**A search of crystals of space group I-4 by Grüneisen parameter**

Among 13 crystals of space group I-4, I searched for one with a Grüneisen parameter of 0.216, within 0.030. The calculations used PBEsol in VASP 6.6.1, one candidate per run. Earlier calculations give the shear modulus of each candidate. Here they are:

| candidate | shear modulus (GPa) |
|---|---|
| In2HgSe4 | 15.18 |
| AlInAg2Te4 | 15.86 |
| AlInHgSe4 | 16.36 |
| TiSnS4 | 9.98 |
| Al2CuAgS4 | 27.72 |
| AlGaCdS4 | 22.78 |
| Ga2CdS4 | 22.82 |
| SrW2PbO8 | 28.46 |
| Tl2CdTe4 | 12.57 |
| ZnSO4 | 11.08 |
| Li2GaInTe4 | 11.28 |
| CaMo2PbO8 | 30.87 |
| AlPSe4 | 13.87 |

Earlier results for crystals of space group I-4 show that those with a higher shear modulus mostly have a larger Grüneisen parameter. I used that to choose among the candidates.

The search began with AlPSe4. That gives 0.573.

The value is too high. Next came ZnSO4, with a lower shear modulus of 11.08 GPa. That gives 0.209.

This is the one. The search among the crystals stops here.